The question was which of 11 crystals that contain titanium had a longitudinal speed of sound of 7.526 km/s, within 0.100 km/s. We calculated the longitudinal speed of sound one candidate at a time, with PET-OMat-S in UPET 0.3.1. We started from earlier results. The table gives the mean nearest-neighbour distance for each candidate.

```
candidate            mean nearest-neighbour distance (Å)
HfTiW2Si4 (Pm)                                    2.5204
TiZnCu2Se2S2 (Ama2)                               2.3392
Ti2AlAg (P4/mmm)                                  2.8119
HfTi4N5 (I4/m)                                    2.1124
Ti2NiRu (P4/mmm)                                  2.6295
HfTiCN (P3m1)                                     2.2330
TiWSi2 (Pmc2_1)                                   2.4887
HfTi2V2N5 (R-3m)                                  2.1175
TiNb2N3 (P-3m1)                                   2.1743
HfTiC (R3m)                                       2.1766
TiNi2RuSi8 (P2/m)                                 2.3687
```

Earlier results for crystals that contain titanium showed a pattern. Those with a larger mean nearest-neighbour distance mostly had a lower longitudinal speed of sound. This guided the choice.

We started with HfTiW2Si4. It gave 5.600 km/s. This was too low. We picked HfTi2V2N5, with a smaller mean nearest-neighbour distance of 2.1175 Å. The result was 7.566 km/s. This was the one. It met the target of 7.526 km/s, and the search ended after two runs.